We searched for the pressure that brought the density of K3Sb (P6_3/mmc) to 2.403 g/cm³, within 0.020 g/cm³, using vdW-DF2 calculations in SIESTA 5.4.2. Only the settings 0, 1, 2 and 4 GPa were accessible to the calculations.

At 0 GPa, the first calculation gave 2.244 g/cm³. The result was too low, and it is known that pressure raises the density. The search therefore moved to 2 GPa, which gave 2.511 g/cm³.

Drawing a straight line through the last two results gave about 1.2 GPa for the target. The run at 1 GPa, the nearest possible setting, gave 2.389 g/cm³. This met the requirement, and no further runs were made.